### Screening crystals that contain tin for a chosen density

Runs with PBE in ABINIT 10.8.3 are used to find a crystal with a density of 6.23 g/cm³, within 0.10 g/cm³. There are 10 crystals that contain tin to choose from, and they are calculated one at a time.

The following table gives the mean atomic mass of each candidate, known beforehand.

```
candidate     structure  mean atomic mass (u)
SiSn              P-6m2                  73.4
SnC2O6             C222                  26.5
Cs2SnBr6          Fm-3m                  96.0
TiSnO4             Pmma                  38.4
K2SnH6O6            R-3                  19.9
MgSnO3              R32                  38.2
SrSnO3           I4/mcm                  50.9
Hf3SnO8           P-4m2                  65.2
SnSb             P4/mmm                 120.2
Si2Sn      antifluorite                  58.3
```

The choice of candidates is guided by earlier results. For crystals that contain tin, those with a higher mean atomic mass mostly have a higher density.

Candidate 1 is K2SnH6O6, with a density of 3.00 g/cm³. This is below the target. The next crystal is Hf3SnO8, whose mean atomic mass of 65.2 u is higher. It gives 9.46 g/cm³. By a straight line through the last two points, the target lies near a mean atomic mass of 42.5 u. Of the candidates left, TiSnO4 is closest, with 38.4 u. It yields 2.36 g/cm³. The straight line through the last two results points to a mean atomic mass of about 53.0 u. The next candidate is SrSnO3, at 50.9 u. Its value is 6.18 g/cm³. This value is close enough to the target. No further crystal is checked.